At which biaxial strain in the (0001) plane does the in-plane stress of Sb2S3 (R-3m) come to −1.36 GPa? The tolerance is 0.30 GPa. To answer this, I ran r2SCAN+D3(BJ) calculations in VASP 6.6.1. Results can be computed for -2.4, -1.2, +1.2 and +2.4 %, but not for any other setting.

At +1.2 %, the first run gives 1.34 GPa. So far the result is too high. Since more stretching needs more tensile stress, the next setting should be −1.2 %. The run with −1.2 % gives −1.45 GPa. The target of −1.36 GPa is met within the tolerance. The search took two runs. Between the runs, an interpolation puts exactly −1.36 GPa at about −1.12 %.